Finding the share of Nb replaced by V that gives TaNbN2 (P321) a chosen bulk modulus

At what share of Nb replaced by V does the bulk modulus of TaNbN2 (P321) reach 294.1 GPa, within 0.6 GPa? Calculations with PET-OMAD-S in UPET answer this. The choice of setting is limited to 0, 33.3, 66.7 and 100 %.

The first setting tried is 100 %. It yields 295.6 GPa. The value from the first run is too high. That run used an extreme setting, so every remaining setting lies on one side. We try 66.7 % next and get 293.7 GPa.

The target is 294.1 GPa, and this result lies within the tolerance. We stop here. For exactly 294.1 GPa, interpolation suggests about 73.7 %.